## Screening crystals that contain rhodium for a target mean nearest-neighbour distance

We searched among 13 crystals that contain rhodium for one with a mean nearest-neighbour distance of 2.65 Å, within 0.03 Å, calculating the mean nearest-neighbour distance with PBE in VASP 6.6.1 for one candidate at a time. As a guide to the search, the table below lists the mean atomic mass of each candidate, which is already known.

```
candidate	structure	mean atomic mass (u)
Mn2PdRh	P4/mmm	80
RhIrO4	Cmmm	60
Rh3Ru	Imm2	102
Fe5CuRh4	P4/m	75
Al2Cu3Rh3	R-3m	69
RhAgO2	R-3m	61
Cu6PtRh	P-6m2	85
Al4Co2NiRh	P4/mmm	48
Ga2Fe3Co3Rh2	P4mm	69
RhIr3O8	P2/m	67
Ti3Rh5	Pbam	82
RhSn	NiAs type	111
CoRh	NiAs type	81
```

Earlier results for crystals that contain rhodium show that those with a higher mean atomic mass mostly also have a larger mean nearest-neighbour distance, and this trend guided the choice among the candidates. For the first candidate, RhIrO4, we obtain a mean nearest-neighbour distance of 1.97 Å. The value falls short of the target, and we therefore selected Rh3Ru, whose mean atomic mass of 102 u is higher. Its calculation gives 2.67 Å. Its value matches the target of 2.65 Å within the tolerance, so this is the crystal that was sought.